The task is to identify, among 11 crystals that contain oxygen, a crystal whose minimum direct gap equals 1.7 eV within 0.1 eV. Calculations are performed with PBE in Quantum ESPRESSO 7.5 for one candidate at a time. The starting point is the formation energy of the candidates, taken from earlier calculations and given in the following table.

| candidate | formation energy (eV/atom) |
|---|---|
| RbGaSiO4 (P6_3) | -2.2988 |
| Ca4ZnO5 (I4/mmm) | -2.5716 |
| Mg3Zn5O8 (C2) | -1.8547 |
| AlBiO4 (P6_3mc) | -1.3436 |
| ZrSi3O8 (Pm) | -2.7390 |
| YScO3 (P3m1) | -3.4346 |
| MgZn2SnO4 (P-42m) | -1.5143 |
| WSi2PbO8 (Pm) | -1.9904 |
| LiAlW2O8 (P2) | -2.3278 |
| Lu2O3 (R-3c) | -3.6499 |
| Sr3Ti2SnO9 (P4/mmm) | -2.8064 |

In earlier results for crystals that contain oxygen, those with a higher formation energy have mostly shown a smaller minimum direct gap, and the selection of candidates relies on this.

We begin with MgZn2SnO4, and the calculation gives 1.0 eV. Because the last result is too low, we move to Mg3Zn5O8, whose formation energy of -1.8547 eV/atom is lower. The calculation yields 1.7 eV. That agrees with the target of 1.7 eV closely enough, so this is the crystal in question, and the search stops.